Target for Sr3HfRuO7 (I4mm): a density of 6.43 g/cm³, within 0.01 g/cm³. I vary the biaxial strain in the (001) plane and calculate each setting with PBE in VASP. My calculations are restricted to -0.8, 0, +0.8 and +1.6 %, so the answer has to come from those runs.

Run 1, at 0 %, gives 6.36 g/cm³. The last result is too low, and stretching a crystal usually lowers its density. I therefore chose −0.8 % as the next setting. Result: 6.43 g/cm³. That is within the tolerance, so I stop here after two runs.